Here we search 11 crystals that contain barium for a formation energy of -3.695 eV/atom, allowing 0.070 eV/atom either way. Every calculation is an LDA run in SIESTA 5.4.2, made for one candidate before moving on. Earlier calculations have provided the mean nearest-neighbour distance for every candidate. These are collected in the following table.

| candidate | mean nearest-neighbour distance (Å) |
|---|---|
| BaZrO3 (cubic perovskite) | 2.25 |
| BaSrPb2O6 (Imm2) | 2.25 |
| Ba2MgWS6 (Fm-3m) | 2.56 |
| BaSrTi2O6 (P4mm) | 2.09 |
| Ba2NbO4 (I4/mmm) | 2.20 |
| BaZnSO (Cmcm) | 2.25 |
| BaHf2SnO6 (Pmm2) | 2.15 |
| BaZr2PbO6 (Pmm2) | 2.17 |
| BaZrNbPbO6 (P4mm) | 2.19 |
| Ba3Zr2O7 (I4/mmm) | 2.24 |
| Ba2TaAlO6 (Fm-3m) | 2.12 |

In earlier results for crystals that contain barium, those with a larger mean nearest-neighbour distance have mostly had a higher formation energy, so we choose candidates with this in mind.

The first candidate is BaZnSO, whose formation energy comes out at -2.140 eV/atom. That is too high, so we turn to a crystal with a smaller mean nearest-neighbour distance: BaSrTi2O6, whose mean nearest-neighbour distance is 2.09 Å. It gives -3.710 eV/atom. This crystal is therefore the one we wanted, found after two runs.